We want the biaxial strain in the (10-10) plane at which Ga2CS (P3m1) has a density of 4.562 g/cm³, give or take 0.010 g/cm³. To find it we run PBEsol calculations with SIESTA. Now, runs can be done at 0, +1.2, +2.4 and +3.6 %, but not at any other setting.

We start at +3.6 %, which gives 4.470 g/cm³. The value so far is too low, and since stretching a crystal usually lowers its density, the next setting to try is +2.4 %, which gives 4.556 g/cm³. So we have hit the target of 4.562 g/cm³ within the tolerance, and it took two runs in total.